### Searching crystals of four elements for a target density

Which of 10 crystals of four elements has a density of 6.7 g/cm³, within 0.2 g/cm³? The density is calculated for one candidate at a time with PBEsol in VASP.

For all candidates, the mean atomic mass is available before the search begins. The values are as follows.

| candidate | structure | mean atomic mass (u) |
|---|---|---|
| ZrZn2SiO6 | R3 | 35 |
| LaScCuO4 | I4mm | 44 |
| ZnCo3PdPt3 | P4mm | 117 |
| ZrHf3Si2N2 | Pm | 89 |
| Sc2In2As3N | I4/mmm | 70 |
| NiAuPd2Ge2 | P-6m2 | 102 |
| Sc2AlBiO6 | P-6m2 | 42 |
| LaLu2AlO6 | R3 | 61 |
| LaYAu2O4 | P-6m2 | 86 |
| Ag2BiSbS4 | C2/m | 84 |

The choice of candidates is guided by earlier results for crystals of four elements: there, a higher mean atomic mass mostly comes with a higher density. The first crystal to be calculated is Sc2In2As3N, and the result is 6.0 g/cm³. Since the value is too low, a candidate with a higher mean atomic mass is chosen next. This is Ag2BiSbS4, whose mean atomic mass is 84 u, and its result is 6.7 g/cm³. That meets the target of 6.7 g/cm³ within the tolerance, and the search stops after two runs.